GeCl3 (R-3): setting minimum direct gap by pressure

Target for GeCl3 (R-3): minimum direct gap of 5.61 eV, tolerance 0.01 eV. The setting varied is pressure. Calculations use PBEsol0 in VASP. These calculations start from structures relaxed with HSE06+D3. The available settings are 0, 1, 2, 3 and 4 GPa, and no others can be run.

At 0 GPa the result is 5.55 eV. Starting at an end of the range gave a value that was too low. That leaves settings on one side only. The next run uses 2 GPa and gives 5.68 eV. The last two runs put the target at about 0.9 GPa on a straight line. The closest setting, 1 GPa, gives 5.61 eV. This result is close enough to 5.61 eV, and the search ends.